We ask at which biaxial strain in the (10-10) plane the density of Ti3SiC2 (P6_3/mmc) reaches 4.425 g/cm³, within 0.009 g/cm³, and answer this with PET-MAD-S 1.6 calculations in UPET. It should be kept in mind that the calculations were restricted to 0, +1, +2 and +3 %.

We begin at +3 %, where the calculation yields 4.303 g/cm³.

The current value is too low, and the physics offers a clear guide here: stretching a crystal usually lowers its density. Following this, the search turns to +1 %, where the value is 4.423 g/cm³.

That result is close enough to the target, so no further runs are needed. In total the search took two runs.